**The ionisation energy of films that contain nitrogen and the search for a set value**

Among 9 films that contain nitrogen, we look for an ionisation energy of 5.6 eV. A deviation of up to 0.1 eV is accepted. Candidates are calculated one by one with LDA, using SIESTA. The crystal structures were relaxed beforehand with r2SCAN.

Each candidate's band gap has been calculated before. The values are listed below.

| candidate | crystal structure | film | band gap (eV) |
|---|---|---|---|
| InN(10-10) | wurtzite | 6.1 Å | 0.783 |
| Al2GaInN4(100) | I-4 | 4.5 Å | 0.894 |
| ZnSiN2(100) | Pna2_1 | 10.5 Å | 2.135 |
| Ge3N4(0001) | P6_3/m | 7.7 Å | 0.777 |
| HfGeN2O(010) | Cc | 12.3 Å | 1.960 |
| CaCd2C3N6(010) | C2/m | 16.0 Å | 2.526 |
| Ge2N2O(110) | Cmc2_1 | 4.9 Å | 1.943 |
| Sr4MgZnN4(100) | Cmmm | 8.1 Å | 0.214 |
| ScInN2(11-20) | R-3m | 14.8 Å | 0.565 |

For films that contain nitrogen, a larger band gap mostly means a higher ionisation energy. We use this to choose the next candidate.

The search begins with Sr4MgZnN4(100), which gives 2.8 eV. This is too low. So the next crystal should have a larger band gap. We take CaCd2C3N6(010), with band gap 2.526 eV. It gives 5.6 eV. The result is within the tolerance of the target. We have found the crystal.